**Selecting from crystals that contain boron on the basis of band gap**

Here 10 crystals that contain boron are searched for a band gap of 4.69 eV, within 0.20 eV, with one candidate at a time calculated by HSE06@PBE in GPAW 26.7.0. Prior to the calculations, PBE was used to relax the crystal structures.

Already known for each candidate is the mean atomic mass, given in the following table.

| candidate | structure | mean atomic mass (u) |
|---|---|---|
| CaBHO3 | P2_1/c | 16.65 |
| AlBP2 | R3m | 24.93 |
| InBN2 | Cm | 38.41 |
| AlB5N6 | P3m1 | 13.76 |
| Sr2MgB2O6 | C2/m | 28.83 |
| Ga2B2PN3 | Cm | 29.26 |
| Ga2InBN4 | Cm | 40.14 |
| Ga2In3BN6 | P3m1 | 48.23 |
| B4SbP3 | P-43m | 32.24 |
| In3B5N8 | C2 | 31.91 |

Earlier results for crystals that contain boron show that those with a higher mean atomic mass mostly have a smaller band gap, which guides the choice among these candidates. First comes AlBP2, with a band gap of 1.32 eV. Since the result is too low, the next candidate has a lower mean atomic mass. This is AlB5N6, at 13.76 u, and it gives 4.73 eV. The crystal thus meets the target within the tolerance, and the search ended.